Among 12 crystals that contain strontium, the one with a volume per atom of 11.6 Å³, within 0.6 Å³, was sought. The volume per atom was calculated for one candidate at a time at the r2SCAN level with the unnamed code. The mean atomic mass of each candidate, which is already known, is listed in the following table.

| candidate | mean atomic mass (u) |
|---|---|
| BaSrH3Se6N (P-62c) | 60 |
| SrSi (Cmcm) | 58 |
| Sr4ZrHfTi2O12 (Pmm2) | 45 |
| SrCaTi2O6 (P4mm) | 32 |
| SrCuTeF (P4/nmm) | 74 |
| Sr4Hf3O10 (I4/mmm) | 62 |
| BaSrZrHfO6 (Pmmm) | 59 |
| BaSr5GaBiO2 (P4/mmm) | 89 |
| SrCaSn2O6 (P4/mmm) | 46 |
| SrCaTi2O6 (P4/mmm) | 32 |
| Sr2TiPbO6 (P4mm) | 53 |
| Sr2HfPbO6 (I4/m) | 66 |

Earlier results for crystals that contain strontium show that those with a higher mean atomic mass mostly have a larger volume per atom. This trend was used to guide the choice of candidates. For SrSi, the first candidate, the volume per atom was calculated as 27.7 Å³. Since the value exceeded the target, SrCaTi2O6 (P4mm), with a lower mean atomic mass of 32 u, was calculated next, yielding 11.8 Å³. Agreement within the tolerance was thereby obtained, and the search among the crystals was ended after two runs.